### Looking for a target Debye temperature among crystals of space group Imm2

The goal: among 13 crystals of space group Imm2, find a Debye temperature of 212.65 K. Within 10.00 K is fine. The Debye temperature comes from PET-OMAD-S+D3(BJ), run in UPET, candidate by candidate.

First, the volume per atom of each candidate. These come from earlier calculations.

| candidate | volume per atom (Å³) |
|---|---|
| Mg5Te2Se2S | 27.016 |
| Zn2CdHg2Te5 | 30.607 |
| Al3In2As5 | 24.106 |
| AlGaInAs3 | 23.784 |
| GaIn2Sb2As | 29.215 |
| Al5As2P3 | 20.828 |
| Al4GaP5 | 19.883 |
| Ga3SbAsP | 22.829 |
| Al2In5SbAs6 | 26.564 |
| Zn5Te2Se2S | 23.064 |
| ZnCd2Se3 | 25.243 |
| ZnCd2S3 | 22.094 |
| Al2In5As6N | 23.787 |

Earlier results for crystals of space group Imm2 show a pattern. Those with a larger volume per atom mostly have a lower Debye temperature. We use that to pick the next candidate. Start with Al3In2As5. It comes out at 290.33 K. Too high. So next we want a larger volume per atom. That's Al2In5SbAs6, at 26.564 Å³. It gives 242.72 K. Linear estimate: a volume per atom of about 28.116 Å³. Closest remaining: GaIn2Sb2As, at 29.215 Å³. Value: 209.04 K. That is close enough to 212.65 K. We are done after three runs.